Among 13 crystals that contain lithium, one with a density of 3.148 g/cm³, within 0.100 g/cm³, is sought. The density is calculated for one candidate at a time at the r2SCAN level with VASP. The table below lists the previously known mean atomic mass of each candidate.

```
candidate,structure,mean atomic mass (u)
Li8TiSnO8,Amm2,19.4
Li2AlGaTe4,Pc,77.6
LiAsSe2,R-3m,60.0
LiMoS2,R-3m,41.8
LiLa2Rh2,P4/mbm,98.1
Li6SbPTe8,Amm2,75.9
LiAsCl6,R-3,36.8
Li8SiSnO8,Amm2,18.4
Li6TeC,P-6m2,22.7
Li2ScBiS4,C2/m,49.5
KLiNb2O6,R3,32.8
CaLi2GeO4,I-42m,23.8
LiSi,Immm,17.5
```

Candidates are selected on the basis that, for crystals that contain lithium, earlier results mostly link a higher mean atomic mass with a higher density. LiMoS2 is calculated first and gives 4.500 g/cm³. As the result is too high, LiSi is calculated next, its mean atomic mass of 17.5 u being lower. It yields 1.523 g/cm³. The target is estimated at a mean atomic mass of about 30.8 u by a straight line through the last two points, and KLiNb2O6, with 32.8 u, is the closest remaining choice. It gives 4.347 g/cm³. Linear estimation based on the last two results indicates a mean atomic mass of roughly 26.3 u. The candidate nearest to this, CaLi2GeO4 at 23.8 u, results in 3.666 g/cm³. The value exceeds the target, so a candidate with a lower mean atomic mass is chosen. For Li8SiSnO8 (18.4 u), 3.153 g/cm³ is obtained. This result is within the tolerance, so this crystal was identified as the one sought.